**Selecting from films that contain lithium by electron affinity**

Among 11 films that contain lithium, we look for an electron affinity of 4.5 eV, allowing a tolerance of 0.1 eV. The electron affinity is computed with PBEsol in VASP, one candidate at a time. The crystal structures had been relaxed with PBE before these calculations. The table below lists the band gap of the candidates, as obtained in earlier calculations.

\begin{tabular}{lrrr}
\hline
candidate & crystal structure & film & band gap (eV) \\
\hline
LiAlO2(11-20) & R-3m & 4.2 Å & 2.482 \\
LiGaSe2(11-20) & – & 8 Å, Se at the surface & 1.293 \\
Li2Ga2TeSe3(11-20) & – & 8 Å, Te at the surface & 1.191 \\
LiSiNO(100) & Pca2\_1 & 7.9 Å & 3.473 \\
Na2LiGaAs2(110) & Cmce & 13.9 Å & 0.677 \\
Li5I3Cl2(110) & – & 11 Å, Cl at the surface & 2.962 \\
Li2PdO2(010) & Immm & 7.6 Å & 0.830 \\
Li3Bi(10-11) & P6\_3/mmc & 11.2 Å & 0.583 \\
Li6TeO6(10-11) & R-3 & 5.0 Å & 2.677 \\
LiCl(11-20) & wurtzite & 13.7 Å & 5.751 \\
Li3PSe2S2(110) & Fmm2 & 14.4 Å & 2.100 \\
\hline
\end{tabular}

Earlier results for films that contain lithium show a tendency for the electron affinity to be smaller when the band gap is larger. This is used to guide the selection.

The search begins with LiCl(11-20). Its electron affinity is 1.8 eV. Since the result is too low, the next candidate should have a smaller band gap. We choose LiGaSe2(11-20), with 1.293 eV, and obtain 4.5 eV. This crystal is therefore the one that was sought, and the search ends after two runs.